Among 13 crystals of two elements, we search for a Debye temperature of 255.31 K, with a tolerance of 10.00 K. The Debye temperature is calculated for one candidate after another, with PBEsol in VASP 6.6.1.

For each candidate, the mean nearest-neighbour distance is already known from earlier calculations. The table shows these values.

| candidate | mean nearest-neighbour distance (Å) |
|---|---|
| Hf2Ga (I4/mcm) | 2.76 |
| CsCl (zinc blende) | 3.32 |
| SrSi2 (R-3m) | 2.70 |
| NiRh3 (P-6m2) | 2.57 |
| Ta2Mo3 (I4/mmm) | 2.73 |
| EuSe (rock salt) | 2.98 |
| AgIr3 (P4/mmm) | 2.68 |
| Al3Ag (P-6m2) | 2.80 |
| NiRh2 (P-3m1) | 2.55 |
| TiAl (P2/m) | 2.71 |
| TaAl5 (P6_322) | 2.78 |
| LaNi2 (cubic Laves) | 2.70 |
| YAs (rock salt) | 2.88 |

Earlier results for crystals of two elements show a trend. Those with a larger mean nearest-neighbour distance mostly have a lower Debye temperature. I used this to choose the next candidate.

The first candidate is YAs. Its Debye temperature comes out as 352.48 K.

The value is too high, so the next crystal needs a larger mean nearest-neighbour distance. We try EuSe (2.98 Å) and get 248.28 K.

It meets the target within the tolerance. The search needed two runs to find this crystal.